### Which of the crystals that contain platinum has the required transverse speed of sound

Among 13 crystals that contain platinum, we seek one whose transverse speed of sound is 1.14 km/s, to within 0.03 km/s. Each candidate is calculated in turn with SevenNet-0, using SevenNet 0.13.0. Earlier work has established the volume per atom of all candidates. The values are as follows.

| candidate | structure | volume per atom (Å³) |
|---|---|---|
| PdPtTeSe | Pmm2 | 24.445 |
| Cu2PtRh | C2/m | 13.653 |
| CoPtSiGe | Pm | 14.067 |
| Fe2CoNi2Pt3 | Cmmm | 12.863 |
| NiCu5AgPt | Pmm2 | 12.924 |
| Ti2NiPtGe2 | P-4m2 | 16.606 |
| MnFe7Pt8 | Cmmm | 14.027 |
| Fe2NiPt | R-3m | 12.997 |
| Al3CoNiPt | P4mm | 12.848 |
| BaCaPt3O8 | R3m | 14.773 |
| GdPtBi | P4_2/mmc | 26.701 |
| MnFeNi9Pt | Amm2 | 11.420 |
| CoCuPtRu | P4mm | 12.870 |

For crystals that contain platinum, earlier results indicate that the transverse speed of sound is mostly lower where the volume per atom is larger. The choice of candidate is guided accordingly. For Ti2NiPtGe2, the first candidate, the transverse speed of sound is found to be 1.74 km/s. This is too high, so a crystal with a larger volume per atom is taken next: PdPtTeSe, with a volume per atom of 24.445 Å³. It gives 1.15 km/s. The value is within the tolerance of the target, and this crystal is the one sought.